Search among crystals that contain cadmium for a target formation energy

Among 14 crystals that contain cadmium, one with a formation energy of −1.985 eV/atom within 0.070 eV/atom is sought. PBEsol calculations in Quantum ESPRESSO treat one candidate at a time. The table lists the mean nearest-neighbour distance of every candidate, taken from earlier calculations.

| candidate | mean nearest-neighbour distance (Å) |
|---|---|
| Be3CdTe4 (P-43m) | 2.50 |
| HfCd2SnO6 (R3) | 2.08 |
| ScVCd2O6 (P4/mmm) | 2.03 |
| ZnCdSe2 (P6_3mc) | 2.49 |
| ZnCdSn2O4 (P4/mmm) | 2.38 |
| CdHg3Te4 (P-43m) | 2.82 |
| Zn5CdO6 (P3m1) | 1.98 |
| Cs2CdSe2O6 (R-3m) | 2.04 |
| CdNi3N (Pm-3m) | 2.06 |
| Zn4Cd3O7 (Imm2) | 2.02 |
| MgCdTe2 (R3m) | 2.80 |
| TiZnCdSnO6 (R3) | 1.98 |
| MgZnCdTe3 (P6_3mc) | 2.71 |
| ZnCd3S4 (Pm) | 2.42 |

Earlier results for crystals that contain cadmium show that those with a larger mean nearest-neighbour distance mostly have a higher formation energy. This trend guides the choice of candidates, and it applies only to crystals that contain cadmium.

A first calculation for ScVCd2O6 yields −1.872 eV/atom.

This is too high, so a crystal with a smaller mean nearest-neighbour distance is next: TiZnCdSnO6, with 1.98 Å. It gives −1.949 eV/atom.

The value lies within the tolerance, so this crystal is the answer to the search.